The aim is to find the thickness of a film with (11-20) faces that brings the band gap of MgZnSe2 (R3m) to 2.061 eV, to within 0.040 eV. Each run is a calculation with PBE in the unnamed plane-wave code. Calculations are available only at 4.1, 8.3, 12.4 and 16.6 Å.

The search begins at 16.6 Å, which gives 1.933 eV.

At the first setting, which lies at the edge of the range, the value was too low. The search continues on the only side left, with 12.4 Å, and the result is 2.044 eV.

This meets the target: at 12.4 Å the value is 2.044 eV, close enough to 2.061 eV. The search took two runs.